The target is a longitudinal speed of sound of 6.56 km/s for Al2B3P5 (Cm), within 0.06 km/s. We calculate with PET-MAD-S 1.6+D3(BJ) in UPET to locate the share of P replaced by As that gives it. Runs are available at 40, 60, 80 and 100 % and at no other setting.

We start at 80 % and obtain 6.88 km/s. This is too high, and one run does not show which way to go, so we try 40 % next. It gives 7.75 km/s. A straight line through the two latest points meets the target near 95 %. At 100 %, the closest available setting, we obtain 6.58 km/s. The result lies within the tolerance, which ends the search after three runs.